Finding the right strain along [0001] under uniaxial stress for a chosen volume per atom in MoSnS4 (P-6m2)

For MoSnS4 (P-6m2), the aim is a volume per atom of 20.24 Å³, within 0.04 Å³. The question is what strain along [0001] under uniaxial stress gets there, and PBE+D3(BJ) calculations in VASP 6.6.1 answer it. Runs are possible at 0, +1.5, +3 and +4.5 %, and at no other settings.

The first run, at 0 %, gives 19.44 Å³. The result so far is too low, and physics points the way: stretching a crystal usually gives it more volume. Moving accordingly to +3 % gives 19.99 Å³. A straight line through the last two runs reaches the target at about +4.4 %. The nearest available setting is +4.5 %, which gives 20.27 Å³. That is within the tolerance, so the search ends after three runs.

The table below lists every run described above, in the order in which it was made.

| strain (%) | volume per atom (Å³) |
|---|---|
| 0 | 19.44 |
| 3 | 19.99 |
| 4.5 | 20.27 |